The target is a maximum zone-centre phonon frequency without LO shift of 228.49 cm⁻¹, with a tolerance of 20.00 cm⁻¹, and the candidates are 12 crystals that contain magnesium. Their maximum zone-centre phonon frequency without LO shift is calculated individually with PBEsol in the unnamed plane-wave code. Earlier calculations provide the mean nearest-neighbour distance for all candidates. These values are collected below.

| candidate | mean nearest-neighbour distance (Å) |
|---|---|
| SrMg2Si2 (P-3m1) | 2.797 |
| Mg2ZnCdSe4 (I-42m) | 2.501 |
| MgCd2Te3 (P3m1) | 2.798 |
| MgHg5Te3Se3 (P3m1) | 2.692 |
| Mg2ZnHgS4 (P4mm) | 2.544 |
| CaMgSi2Ge2 (R3m) | 2.601 |
| Mg2HfTiO6 (P4/mmm) | 2.097 |
| MgCd2Se3 (Cmc2_1) | 2.592 |
| YMg (CsCl type) | 3.255 |
| Mg4SiSnO8 (F-43m) | 1.873 |
| Mg3Zn2CdSe6 (P31m) | 2.497 |
| MgNiO3 (R-3) | 1.887 |

In earlier results for crystals that contain magnesium, the mean nearest-neighbour distance and the maximum zone-centre phonon frequency without LO shift mostly move in opposite directions, a larger mean nearest-neighbour distance corresponding to a lower maximum zone-centre phonon frequency without LO shift. This trend directs the search.

The search begins with MgCd2Se3. Its maximum zone-centre phonon frequency without LO shift is 289.32 cm⁻¹.

Too high a result calls for a larger mean nearest-neighbour distance. The candidate CaMgSi2Ge2, at 2.601 Å, gives 404.50 cm⁻¹.

The result for CaMgSi2Ge2 moved away from the target, contrary to the rule of thumb, so the mean nearest-neighbour distance alone does not determine the outcome. The search continues. Being above the target, the result points to a crystal with a larger mean nearest-neighbour distance. For MgCd2Te3, with 2.798 Å, the calculation gives 255.17 cm⁻¹.

This is too high, so a crystal with a larger mean nearest-neighbour distance is taken next: YMg, with a mean nearest-neighbour distance of 3.255 Å. It gives 228.51 cm⁻¹.

The crystal sought has thereby been found, after four runs in total.